We are looking for a crystal among 11 crystals that contain lead whose entropy at 298 K is 31.3 J/(K·mol of atoms), give or take 0.9 J/(K·mol of atoms). Each candidate is calculated separately with PET-OMAD-S in UPET. Here are the mean nearest-neighbour distances of the candidates, all from earlier calculations.

```
candidate	mean nearest-neighbour distance (Å)
CdPb3Te4 (R-3m)	3.14
Mg4GePb (P4/mmm)	2.82
Ni3Pb (Cu3Au type)	2.65
PbF2 (fluorite)	2.55
PbS (rock salt)	2.95
YCu2Pb (Heusler)	2.88
CaPb3S4 (Pm-3m)	2.92
Si3Pb (Fmm2)	2.43
PbAs2O6 (P-31m)	1.95
Ni3Pb2S2 (R-3m)	2.34
LaSnPb2 (P4/mmm)	3.42
```

Earlier results for crystals that contain lead show that those with a larger mean nearest-neighbour distance mostly have a higher entropy at 298 K. We use this to guide the choice. Our first candidate, Mg4GePb, gives an entropy at 298 K of 34.4 J/(K·mol of atoms). The value is above the target, so we go to a smaller mean nearest-neighbour distance. PbF2, with 2.55 Å, gives 38.2 J/(K·mol of atoms). The result for PbF2 breaks the rule of thumb, a reminder that the mean nearest-neighbour distance is not the only factor. The search continues. Since the result is too high, the next candidate should have a smaller mean nearest-neighbour distance. We take Si3Pb (2.43 Å) and get 30.7 J/(K·mol of atoms). Its value is close enough to 31.3 J/(K·mol of atoms), which makes it the crystal we wanted. The search took three runs.